Search over share of Hg replaced by Cd for the Grüneisen parameter of HgS (zinc blende)

Calculations with PBEsol in VASP were used to find the share of Hg replaced by Cd at which the Grüneisen parameter of HgS (zinc blende) came to 0.350, to within 0.005. Runs were available for 0, 25, 50, 75 and 100 %, and only for these.

Starting at 50 %, the calculation returned 0.368. A second run was made at 25 %, because the value was too high and one run did not show the direction. This run gave 0.350. Since this met the target within the tolerance, the search was complete after two runs.